**Finding a crystal with a given density among crystals of two elements**

The question here is which of 17 crystals of two elements has a density of 3.40 g/cm³, to within 0.20 g/cm³. We calculate the density for one candidate at a time with PBE+TS in VASP.

For every candidate, the mean atomic mass is known in advance and is listed below.

| candidate | structure | mean atomic mass (u) |
|---|---|---|
| HgSe | zinc blende | 140 |
| HgS | zinc blende | 116 |
| TiC | WC type | 30 |
| TiAl | CsCl type | 37 |
| HfS2 | CdI2 type | 81 |
| GaAs | Amm2 | 72 |
| BN | zinc blende | 12 |
| MoSe2 | P6_3/mmc | 85 |
| CaCl2 | rutile | 37 |
| GaN | wurtzite | 42 |
| ZnS | wurtzite | 49 |
| HgTe | zinc blende | 164 |
| ScGa3 | Cu3Au type | 64 |
| YSb | rock salt | 105 |
| FeO | rock salt | 36 |
| BaS | rock salt | 85 |
| InAs | zinc blende | 95 |

Earlier results for crystals of two elements show that those with a higher mean atomic mass mostly have a higher density, which guides the choice.

Starting with GaN, the result is 6.04 g/cm³. The result is too high. Choosing a lower mean atomic mass, we take BN, whose mean atomic mass is 12 u, and get 3.53 g/cm³. That makes this the crystal we were after, and the search is complete.